### Results of the electron affinity search over films with (10-10) faces that contain nitrogen

Among 12 films with (10-10) faces that contain nitrogen, I looked for one with an electron affinity of 3.548 eV, within 0.100 eV, calculating one at a time with PBEsol in GPAW 26.7.0.

The table below collects the band gap of the candidates from earlier calculations.

<table>
<tr><th>candidate</th><th>crystal structure</th><th>film</th><th>band gap (eV)</th></tr>
<tr><td>BN(10-10)</td><td>wurtzite</td><td>4.4 Å</td><td>4.590</td></tr>
<tr><td>Sc5AlN6(10-10)</td><td>P31m</td><td>5.4 Å</td><td>0.979</td></tr>
<tr><td>Ca2HN(10-10)</td><td>P-3m1</td><td>6.0 Å</td><td>1.960</td></tr>
<tr><td>Sc2InN3(10-10)</td><td>P-3m1</td><td>8.4 Å</td><td>0.262</td></tr>
<tr><td>InN(10-10)</td><td>wurtzite</td><td>9.2 Å</td><td>0.336</td></tr>
<tr><td>ScInN2(10-10)</td><td>R-3m</td><td>3.8 Å</td><td>0.419</td></tr>
<tr><td>AlN(10-10)</td><td>wurtzite</td><td>5.4 Å</td><td>2.590</td></tr>
<tr><td>ZrCdN2(10-10)</td><td>R-3m</td><td>3.8 Å</td><td>0.186</td></tr>
<tr><td>Sc2GaN3(10-10)</td><td>P-3m1</td><td>8.1 Å</td><td>0.788</td></tr>
<tr><td>ScAlN2(10-10)</td><td>R-3m</td><td>3.5 Å</td><td>1.630</td></tr>
<tr><td>Sc2Al3InN6(10-10)</td><td>P31m</td><td>4.9 Å</td><td>1.628</td></tr>
<tr><td>AlIn5N6(10-10)</td><td>P31m</td><td>15.6 Å</td><td>0.512</td></tr>
</table>

Among films with (10-10) faces that contain nitrogen, a larger band gap has mostly gone with a smaller electron affinity in earlier results. That steered which candidate I picked next.

AlIn5N6(10-10) came first and gave 4.884 eV. To bring the value down, I chose Ca2HN(10-10), with a larger band gap of 1.960 eV, and it gave 1.596 eV. A linear estimate from the last two results gives a band gap of about 1.100 eV. The nearest candidate still left was Sc5AlN6(10-10) (0.979 eV), which gave 2.096 eV. That is too low, so the next candidate needed a smaller band gap: Sc2GaN3(10-10), with 0.788 eV. It gave 3.514 eV. The target is met by Sc2GaN3(10-10), with 3.514 eV, and the search needed four runs.